We want to know at what biaxial strain in the (0001) plane the volume per atom of MnNi (R-3m) comes to 9.605 Å³, give or take 0.040 Å³. To find out, we run LDA in VASP. You can pick from -3, -1.5, 0, +1.5 and +3 %, and no other settings are possible for the runs.

The first setting is 0 %, which gives 10.011 Å³. A value that is too high has to be corrected, and because stretching a crystal usually gives it more volume, the correction means going to -1.5 %. That run gives 9.792 Å³. From the last two runs, a linear estimate puts the target at roughly -2.8 %. We run at -3 %, as close as we can get, and obtain 9.579 Å³. The result lies within the tolerance, which completes the search.